# Finding the strain along [111] under uniaxial stress at which ErAuSn (half-Heusler) reaches a set uniaxial stress

I search for the strain along [111] under uniaxial stress that gives ErAuSn (half-Heusler) a uniaxial stress of 0.30 GPa (tolerance 0.03 GPa), calculating with CHGNet 0.3.0 in the chgnet package. Runs are possible at -2, -1, +1 and +2 % only, so I have to work with those points.

I start at +1 %, which gives 0.10 GPa. The value so far is too low. Since more stretching needs more tensile stress, I moved to +2 %, which gives 0.29 GPa. That is inside the tolerance, and I need no further runs.